Which of these 13 crystals of two elements has a minimum direct gap of 1.77 eV, within 0.10 eV? I calculated the minimum direct gap with r2SCAN+D3(BJ) in the unnamed code, one candidate at a time.

I had the mean atomic mass for every candidate beforehand. Here it is:

| candidate | mean atomic mass (u) |
|---|---|
| InSe (P6_3mc) | 96.9 |
| InP (zinc blende) | 72.9 |
| GaSe (P6_3mc) | 74.3 |
| WS2 (P6_3/mmc) | 82.7 |
| ZrS2 (CdI2 type) | 51.8 |
| MoS2 (P6_3/mmc) | 53.4 |
| ZnS (P6_3mc) | 48.7 |
| CF4 (C2/c) | 17.6 |
| La2S3 (P-3m1) | 74.8 |
| H4C5 (P2_1/c) | 7.1 |
| HC (Pbca) | 6.5 |
| Se2C (R-3c) | 56.7 |
| CS2 (R-3c) | 25.4 |

Earlier results for crystals of two elements show that those with a higher mean atomic mass mostly have a smaller minimum direct gap. I used this to guide the choice.

I started with GaSe, which gives 1.48 eV. That is too low, so next is a crystal with a lower mean atomic mass: InP, with 72.9 u. It gives 1.11 eV. InP did not follow the rule of thumb and moved away from the target, so mean atomic mass alone does not decide it. The search goes on. Since the result is below the target, I picked MoS2, with a lower mean atomic mass of 53.4 u. Its result is 1.75 eV. MoS2, at 1.75 eV, meets the target.